**Finding the strain along [100] under uniaxial stress that gives ZrCl4 (P2/c) a target uniaxial stress**

We search for the strain along [100] under uniaxial stress that sets the uniaxial stress of ZrCl4 (P2/c) to -0.21 GPa within 0.03 GPa. Each run uses PET-MAD-S 1.6+D3(BJ) in UPET. Calculations are available only at -2.4, -1.2, +1.2 and +2.4 %.

Our first run uses -2.4 % and returns -0.36 GPa. The current result is too low. It is known that more stretching needs more tensile stress. This points to +1.2 %, which yields 0.20 GPa. Fitting a straight line to the last two points gives roughly -1.4 %. The nearest setting we can use is -1.2 %. It returns -0.22 GPa. The search is complete after three runs, as this result lies within the tolerance.